Which of these 11 sheets that contain tin has a work function of 5.69 eV, within 0.03 eV? We calculate the work function for one candidate at a time, using PBEsol in VASP 6.6.1.

Earlier calculations give us the mean nearest-neighbour distance of every candidate, listed here:

| candidate | mean nearest-neighbour distance (Å) |
|---|---|
| NbSnTe4 | 2.8100 |
| GeSn2Te4Se2 | 2.7517 |
| HfSn2Te4Se2 | 2.7822 |
| Ge2Sn2Se5O3 | 2.2524 |
| V3SnS8 | 2.3776 |
| TiSnSe3S | 2.5114 |
| Nb3SnS8 | 2.4727 |
| TiSn3Se8 | 2.6400 |
| Ta3SnS8 | 2.4696 |
| SiSn2Te4Se2 | 2.6830 |
| TaSnTe4 | 2.8046 |

Here is a helpful pattern from earlier results: among sheets that contain tin, the work function mostly falls as the mean nearest-neighbour distance rises. So we let the mean nearest-neighbour distance guide our choice.

We start with TiSnSe3S. Its work function comes out as 5.78 eV. The value is above the target. We move to a larger mean nearest-neighbour distance and pick SiSn2Te4Se2, with 2.6830 Å, which gives 5.09 eV. The value is below the target. We move to a smaller mean nearest-neighbour distance and pick TiSn3Se8, with 2.6400 Å, which gives 5.70 eV. This crystal meets the target of 5.69 eV, so no more candidates need to be checked. In total the search took three runs.